Calculations with PBE in GPAW, done one candidate at a time, were used to find which of 10 crystals of space group P3m1 that contain oxygen has a minimum optical phonon frequency of 125 cm⁻¹, within 4 cm⁻¹.

The mean nearest-neighbour distance of each candidate is known from earlier calculations:

<table>
<tr><th>candidate</th><th>mean nearest-neighbour distance (Å)</th></tr>
<tr><td>LaAgTeO</td><td>2.478</td></tr>
<tr><td>Ba2TeO</td><td>2.785</td></tr>
<tr><td>LaScO3</td><td>2.195</td></tr>
<tr><td>LaAgSeO</td><td>2.482</td></tr>
<tr><td>LuScO3</td><td>2.162</td></tr>
<tr><td>La2YScO6</td><td>2.261</td></tr>
<tr><td>MgZnCdO3</td><td>2.018</td></tr>
<tr><td>Mg2ZnCdO4</td><td>2.015</td></tr>
<tr><td>LaAgSO</td><td>2.426</td></tr>
<tr><td>MnZnSO</td><td>2.112</td></tr>
</table>

The choice is guided by earlier results for crystals of space group P3m1 that contain oxygen, where a larger mean nearest-neighbour distance mostly came with a lower minimum optical phonon frequency. I started with Ba2TeO. Result: 24 cm⁻¹. The result is too low. LaScO3, whose mean nearest-neighbour distance is 2.195 Å and so smaller, gives 124 cm⁻¹. This crystal meets the target within the tolerance. Total: two runs.